# Matching a wanted band gap among crystals of four elements

This section looks for one among 13 crystals of four elements with a band gap of 1.856 eV, within 0.100 eV. Candidates are calculated one at a time with LDA in GPAW 26.7.0. These calculations start from structures relaxed with r2SCAN. The table below lists the mean atomic mass of each candidate. These values are already known.

\begin{tabular}{lrr}
\hline
candidate & structure & mean atomic mass (u) \\
\hline
GaInSbAs & Pm & 95 \\
Ti2Co3PtSi2 & Pm & 65 \\
Y2TaAs3O & Immm & 86 \\
Cd3TeSeS & Imm2 & 96 \\
HfTi2Pb3O9 & Pm & 69 \\
Na12Zn2SeS7 & P3m1 & 32 \\
AlIn2As2P & I-4m2 & 73 \\
HfSiGeO6 & P2 & 42 \\
LuAl2InO6 & R3 & 44 \\
BeAg2PbS4 & I-42m & 70 \\
CdAg2SnSe4 & I-42m & 95 \\
Ca2TiSiO6 & Fm-3m & 25 \\
Sc6AlGaN8 & C2 & 30 \\
\hline
\end{tabular}

For crystals of four elements, a higher mean atomic mass mostly goes with a smaller band gap. The search uses this as a guide.

The search begins with Ca2TiSiO6, which gives 2.430 eV. The value is too high. So the search moves to a higher mean atomic mass. The next candidate is Na12Zn2SeS7 (32 u), which gives 1.872 eV. This crystal fits. Two runs were made in all.